Biaxial strain in the (100) plane as a control on the volume per atom of Co2CuGe2 (Pmma)

At which biaxial strain in the (100) plane does the volume per atom of Co2CuGe2 (Pmma) come to 12.61 Å³, within 0.03 Å³? We answer this with MACE-MPA-0 calculations in MACE. Runs are available at -1.6, -0.8, 0, +0.8 and +1.6 % and at no other setting.

A first calculation at +0.8 % gives 13.00 Å³. With the value too high, the study turns to the side that the physics favours, because stretching a crystal usually gives it more volume. It runs 0 % and obtains 12.87 Å³. The last two runs define a straight line that hits the target at about −1.60 %. We calculate at the nearest available setting, −1.6 %, which gives 12.63 Å³. The value is close enough to the target, so the search concludes after three runs.